Selecting among crystals of space group P2/m by maximum zone-centre phonon frequency without LO shift

This part of the data set looks for a crystal among 10 crystals of space group P2/m whose maximum zone-centre phonon frequency without LO shift is 385.81 cm⁻¹, to within 9.00 cm⁻¹. Candidates are calculated one after the other with LDA in the unnamed code.

Earlier calculations supply the volume per atom of the candidates, and the table below gathers these values.

| candidate | volume per atom (Å³) |
|---|---|
| MnRhP4 | 13.22 |
| GePb3 | 26.94 |
| LiAg2 | 15.00 |
| NbPtSe2S2 | 19.91 |
| FeRuS4 | 13.77 |
| FeRuSe4 | 16.60 |
| Al5Ag | 15.85 |
| FeRuTe4 | 21.04 |
| CoNi2RuSi8 | 13.00 |
| CoPdTe4 | 22.26 |

The choice of candidates followed a trend seen in earlier results for crystals of space group P2/m, where a larger volume per atom mostly comes with a lower maximum zone-centre phonon frequency without LO shift.

The search starts with FeRuSe4, whose maximum zone-centre phonon frequency without LO shift comes out at 316.84 cm⁻¹. The result is too low. A crystal with a smaller volume per atom is chosen next, namely MnRhP4, with 13.22 Å³, and the calculation gives 470.64 cm⁻¹. Drawing a straight line through the two most recent results places the target near a volume per atom of 15.08 Å³. The nearest remaining candidate is LiAg2 (15.00 Å³), which yields 379.79 cm⁻¹. With this the search ended, since this crystal meets the target of 385.81 cm⁻¹, after three runs in total.